Which of 12 crystals of space group R-3m has a shear modulus of 24.1 GPa, within 5.0 GPa? The shear modulus is calculated for one candidate at a time, with PET-OMat-S in UPET.

The mean nearest-neighbour distance of every candidate is known from earlier calculations. It is listed in the following table.

```json
[
  {"candidate": "TiPdSi4", "mean nearest-neighbour distance (Å)": 2.4846},
  {"candidate": "NiSnTe2", "mean nearest-neighbour distance (Å)": 2.7932},
  {"candidate": "SnC", "mean nearest-neighbour distance (Å)": 1.8956},
  {"candidate": "MnCo3", "mean nearest-neighbour distance (Å)": 2.4502},
  {"candidate": "YSc4N5", "mean nearest-neighbour distance (Å)": 2.2897},
  {"candidate": "TiTa2C2", "mean nearest-neighbour distance (Å)": 2.1706},
  {"candidate": "CuPdO2", "mean nearest-neighbour distance (Å)": 1.9662},
  {"candidate": "Al2Cu3Ru3", "mean nearest-neighbour distance (Å)": 2.4962},
  {"candidate": "NaAgCl2", "mean nearest-neighbour distance (Å)": 2.8199},
  {"candidate": "Hf5CN4", "mean nearest-neighbour distance (Å)": 2.2669},
  {"candidate": "TlSbTe2", "mean nearest-neighbour distance (Å)": 3.1990},
  {"candidate": "CsK3Cl4", "mean nearest-neighbour distance (Å)": 3.2505}
]
```

In crystals of space group R-3m, the mean nearest-neighbour distance and the shear modulus mostly move in opposite directions, as earlier results show. Those with a larger mean nearest-neighbour distance thus tend to have a lower shear modulus. This guided the search. The first calculation, for TlSbTe2, gives 13.0 GPa. The value is too low. The search moves to a smaller mean nearest-neighbour distance. NaAgCl2, with 2.8199 Å, gives 8.5 GPa. The value for NaAgCl2 moved away from the target, against expectation. The mean nearest-neighbour distance is therefore not the whole story. The search goes on. Since that is too low, NiSnTe2 is run next for its smaller mean nearest-neighbour distance (2.7932 Å). It gives 22.8 GPa. The crystal meets the condition. The search took three runs.